Which of 11 films that contain antimony reaches an electron affinity of 3.19 eV, within 0.09 eV? To answer this, I computed the electron affinity of one candidate at a time with PBE0@PBE in GPAW. The crystal structures were relaxed beforehand with PBEsol.

Earlier calculations provide the band gap for each of the candidates. These values are collected in the table below.

```
candidate            crystal structure                     film  band gap (eV)
AlGaSbAs(11-20)                    R3m                    8.3 Å          1.987
Ba2LaSbO6(010)                    C2/m                    6.1 Å          4.241
Ir2SbAsS2(001)                    P2_1                   11.8 Å          1.620
In5Sb2As3(110)                       –  11 Å, Sb at the surface          1.552
KMgSb(10-10)                    P6_3mc                    8.3 Å          1.958
Ga5In3Sb2N10(11-20)                  –   8 Å, Sb at the surface          2.952
Ga5SbAs2P2(010)                     Cm                    6.0 Å          1.474
GaSb(10-10)                          –   8 Å, Sb at the surface          1.739
AlIn2SbP2(100)                    Imm2                   10.5 Å          1.954
In2SbAs(110)                         –   9 Å, Sb at the surface          1.861
AlIn2Sb3(11-20)                   P3m1                    4.5 Å          2.409
```

For films that contain antimony, previous results indicate that the electron affinity is mostly smaller when the band gap is larger. This guided my selection.

1. My first calculation was for AlGaSbAs(11-20), giving 3.55 eV.
2. The value exceeds the target. I therefore chose a candidate with a larger band gap, namely AlIn2Sb3(11-20) (2.409 eV), and obtained 3.13 eV.

This crystal is therefore the one I was looking for.